At what thickness of a hydrogen-capped film with (111) faces is the minimum direct gap of Si (diamond) equal to 1.66 eV, within 0.01 eV? We answer with PBE runs in ABINIT. The available settings are limited to 9.5, 12.6, 15.8 and 18.9 Å.

A first run at 9.5 Å yields 1.75 eV. Since the first run sat at the end of the range and came out too high, the search can move in one direction only. Step: 15.8 Å, giving 1.60 eV. Between 9.5 Å and 15.8 Å the result crosses the target, so the next setting is 12.6 Å. It gives 1.66 eV. This is within the tolerance, and the search stops here, after three runs.